### Adjusting the biaxial strain in the (001) plane to give HfN (rock salt) a chosen density

The aim is a density of 14.33 g/cm³ for HfN (rock salt), within 0.02 g/cm³, by changing the biaxial strain in the (001) plane. Each setting was calculated with LDA, using GPAW. One thing to be aware of is that the setting cannot be varied freely. Runs are possible at 0, +0.5, +1 and +1.5 % and at no other values.

I started at +0.5 %, which gives 14.22 g/cm³. The current result is too low, and stretching a crystal usually lowers its density. Putting those two together, the next setting to try was 0 %. It gave 14.34 g/cm³. Since this is within the tolerance, the search is finished, with two runs in total.